The aim of this part of the work was to locate the biaxial strain in the (0001) plane for which the minimum direct gap of Si3N4 (P31c) equals 4.44 eV within a tolerance of 0.02 eV. The calculations were carried out with PBEsol in SIESTA. Since runs are possible only at -1, -0.5, 0, +0.5 and +1 %, the answer is restricted to these values.

The first calculation, at 0 %, gives 4.54 eV.

This value is too high, and since a single run does not show in which direction to proceed, a second calculation was performed at +0.5 %, giving 4.44 eV. The result is thus within the tolerance, and the search concluded after two runs in total.